Tuning the band gap of TiO2 (I4_1/amd) by thickness of a film with (101) faces

To find the thickness of a film with (101) faces that gives TiO2 (I4_1/amd) a band gap of 3.95 eV (within 0.04 eV), we ran a series of HSE06 calculations in VASP. Only the settings 3.5, 7, 10.5 and 14 Å can be used here, so any value in between has to be judged from these runs.

At 10.5 Å, the result is 4.15 eV.
Too high. One run is not enough to know which way to go, so the next run is at 14 Å. It gives 3.97 eV.
This falls inside the tolerance, so no further runs are needed. In total the search took two runs.